We seek a crystal among 8 crystals that contain selenium with a maximum zone-centre phonon frequency without LO shift of 373.68 cm⁻¹, within 9.00 cm⁻¹. The maximum zone-centre phonon frequency without LO shift is computed for one candidate at a time. The calculations use vdW-DF3-opt2 in Quantum ESPRESSO 7.5. Each candidate's volume per atom was calculated before. The values are listed here.

\begin{tabular}{lr}
\hline
candidate & volume per atom (Å³) \\
\hline
InSe (P-6m2) & 29.6 \\
MgSc2Se4 (R-3m) & 27.3 \\
Sn3Te2Se (P-3m1) & 30.4 \\
LiInSeS (I2\_12\_12\_1) & 24.3 \\
MgGa2Se4 (R-3m) & 24.3 \\
SiSe2 (CdI2 type) & 21.6 \\
GaInSe3 (P6\_3/mmc) & 25.0 \\
MgAl2Se4 (R-3m) & 24.2 \\
\hline
\end{tabular}

Among crystals that contain selenium, a larger volume per atom mostly goes with a lower maximum zone-centre phonon frequency without LO shift. Earlier results show this. We use it to pick the next candidate.

The first candidate is InSe. Its maximum zone-centre phonon frequency without LO shift comes out as 218.89 cm⁻¹. The value falls short of the target. We pick a smaller volume per atom. LiInSeS has 24.3 Å³ and yields 370.04 cm⁻¹. This matches the target of 373.68 cm⁻¹. The crystal sought is found after two runs.